### Matching a wanted change in volume per atom within point defects in crystals that contain selenium

Among 13 point defects in crystals that contain selenium, we are looking for a change in volume per atom of 3.7 %, within 0.2 %, calculating one candidate after another with r2SCAN+D3(BJ) in VASP.

Here is the distance to the site's neighbours of every candidate, as found in earlier calculations.

```
candidate	crystal structure	defect	mean distance to neighbours (Å)
NbWTeSe3	P3m1	Bi-doped, cell of 24 atoms	2.8092
Al8Se7S	Pm	Sb-doped, cell of 32 atoms	2.6238
HfTiTe2Se2	P3m1	Ga-doped, cell of 24 atoms	2.7236
TaMoSeS3	P3m1	I-doped, cell of 24 atoms	2.8336
TiSe2	CdI2 type	5.56% As	2.5227
Ta2Se	P4/nmm	Cl-doped, cell of 24 atoms	2.7035
ZrHf2Te2Se4	P3m1	P-doped, cell of 36 atoms	2.5474
ZrSe3	P2_1/m	16.7% Bi	3.0556
BiSe	P-3m1	S-doped, cell of 36 atoms	2.7642
ZrHf2SeS5	P3m1	Cl-doped, cell of 36 atoms	2.6435
Sn2Se3S	Pc	12.5% Sb	2.7151
Ta2Se3S	P3m1	I-doped, cell of 24 atoms	2.8610
Ga2TeSe	P-6m2	Cl-doped, cell of 32 atoms	2.5688
```

Earlier results for point defects in crystals that contain selenium show that those with a larger distance to the site's neighbours mostly have a larger change in volume per atom. We use this to guide the choice.

Our first calculation, for Cl-doped Ta2Se, gives 0.0 %. Since we fell short, the next candidate is ZrSe3 with 16.7% Bi, whose distance to the site's neighbours is larger at 3.0556 Å. It comes out at 3.7 %. With that, we have found the crystal we wanted, and no further candidates need checking.